**A search among crystals of two elements for a wanted density**

There are 8 crystals of two elements to choose from. The aim is a density of 6.811 g/cm³, within 0.100 g/cm³. Candidates are calculated one after the other with PBEsol+SOC in the unnamed plane-wave code. The table gives the mean atomic mass of each candidate. These values are known in advance.

\begin{tabular}{lrr}
\hline
candidate & structure & mean atomic mass (u) \\
\hline
GeSe & rock salt & 75.80 \\
SrO & rock salt & 51.81 \\
YCu & CsCl type & 76.23 \\
AgBr & rock salt & 93.89 \\
CaSe & rock salt & 59.52 \\
GaSb & I-4m2 & 95.74 \\
InTe & rock salt & 121.21 \\
SrCl2 & fluorite & 52.84 \\
\hline
\end{tabular}

Earlier results suggest a rule that holds for crystals of two elements. Where the mean atomic mass is higher, the density is mostly higher as well. We follow this rule in choosing candidates.

First, GaSb is calculated. Its density is 6.970 g/cm³.

The value is too high. A lower mean atomic mass is called for, so AgBr comes next (93.89 u). The result is 6.823 g/cm³.

With this result the target is met. The search ends here.